The 15 candidates are crystals that contain barium, and the aim is a formation energy of -3.1016 eV/atom within 0.1000 eV/atom. Calculations use PBEsol in VASP 6.6.1, one candidate per run. Values of mean nearest-neighbour distance from earlier calculations are given for each candidate in the table below.

```
candidate            mean nearest-neighbour distance (Å)
BaSeO4 (F-43m)                                      1.91
BaMoO4 (I4_1/a)                                     1.93
BaMnAsP (I4/mmm)                                    2.69
BaIn2AgRh (I4mm)                                    2.84
Ba2NbBiO6 (Amm2)                                    2.14
Ba2InSbS5 (Cmc2_1)                                  2.64
Ba2NaCa4LiN2 (Amm2)                                 2.71
BaNa6Sb (R-3m)                                      3.32
BaScNbSnO6 (R3m)                                    2.11
BaSrPb2O6 (Imm2)                                    2.25
Ba3In2O5F2 (I4/mmm)                                 2.33
BaNaTi2O6 (P4/mmm)                                  2.12
BaHfTi2O7 (Imma)                                    2.01
BaZnAsF (P4/nmm)                                    2.59
BaSrTiNbO6 (Pmmm)                                   2.16
```

The choice was guided by earlier results for crystals that contain barium: where the mean nearest-neighbour distance is larger, the formation energy is mostly higher as well.

A first calculation, for BaNaTi2O6, gives -2.7848 eV/atom.

Since the last value exceeds the target, a candidate with a smaller mean nearest-neighbour distance is chosen. BaHfTi2O7 (2.01 Å) gives -3.1647 eV/atom.

The crystal sought has been found.